To determine the biaxial strain in the (001) plane at which La2TaAsO8 (Cm) attains a band gap of 2.34 eV, within 0.02 eV, a series of PBEsol calculations was carried out in VASP 6.6.1. Calculations are available only at -3, -2, -1 and 0 %, so the search is confined to these settings.

The value obtained at 0 %, the starting point, is 2.20 eV. With the first run placed at one end of the range of settings and its result too low, the remaining candidates all lay on one side, and the following run, at -1 %, gave 2.22 eV. The last step went in the right direction but not far enough, so the next calculation is made further on, at -2 %. It gives 2.33 eV. This is close enough to the target of 2.34 eV, and the search ended after three runs.